The thickness of a film with (110) faces at which the band gap of HgSe (zinc blende) reaches 1.10 eV, within 0.04 eV, is sought by calculations with PBE in VASP. Runs are restricted to 4.4, 6.6, 8.9 and 11.1 Å.

The search is started at 8.9 Å, where 0.58 eV is obtained.

The value falls short of the target. Since the direction is not known from a single run, a second run is made at 4.4 Å, giving 1.12 eV.

The tolerance is met, and the search is concluded after two runs.